**Ru (hcp): the pressure needed for a target lattice parameter a**

Calculations with PBEsol in ABINIT determine at which pressure the lattice parameter a of Ru (hcp) reaches 2.687 Å, to within 0.001 Å. No setting other than 0, 2.5, 5, 7.5 and 10 GPa can be run.

At 5 GPa, the first run yields 2.681 Å.

The value so far is too low. Since pressure usually shortens the lattice parameters, the next run uses 2.5 GPa, which gives 2.687 Å.

This is within the tolerance, so the search ends.